We have 14 crystals that contain germanium and want one whose bulk modulus is 153.1 GPa, give or take 7.0 GPa. We calculate the bulk modulus for one candidate after another with LDA in the unnamed code.

From earlier calculations we already have the volume per atom of each candidate, and we put them in a table.

```json
[
  {"candidate": "WSiGe2O8", "structure": "C2/m", "volume per atom (Å³)": 9.3},
  {"candidate": "SiGe2SnO8", "structure": "Cmm2", "volume per atom (Å³)": 9.4},
  {"candidate": "HfSiGe2O8", "structure": "Cmm2", "volume per atom (Å³)": 9.5},
  {"candidate": "LaNbSiGeO8", "structure": "I-4m2", "volume per atom (Å³)": 11.9},
  {"candidate": "SiGe3N4O2", "structure": "P1", "volume per atom (Å³)": 13.0},
  {"candidate": "GeSn", "structure": "zinc blende", "volume per atom (Å³)": 27.8},
  {"candidate": "Mn3Ge2Sn", "structure": "P6/mmm", "volume per atom (Å³)": 14.9},
  {"candidate": "WSiGe", "structure": "Cmme", "volume per atom (Å³)": 13.9},
  {"candidate": "GeS", "structure": "rock salt", "volume per atom (Å³)": 18.5},
  {"candidate": "YNbSiGeO8", "structure": "I-4m2", "volume per atom (Å³)": 11.1},
  {"candidate": "Si7Ge8Sn", "structure": "F-43m", "volume per atom (Å³)": 21.6},
  {"candidate": "SiGe2SnO8", "structure": "C2/m", "volume per atom (Å³)": 9.4},
  {"candidate": "Si11Ge", "structure": "R3", "volume per atom (Å³)": 19.8},
  {"candidate": "NbAlSiGeO8", "structure": "I-4m2", "volume per atom (Å³)": 9.9}
]
```

Earlier results for crystals that contain germanium show that those with a larger volume per atom mostly have a lower bulk modulus. We use that to pick which candidate to try.

We try Si7Ge8Sn first and find 79.8 GPa.

That is too low, so we pick a crystal with a smaller volume per atom: Mn3Ge2Sn, at 14.9 Å³, which gives 152.9 GPa.

Here we find it: this is the crystal we are after.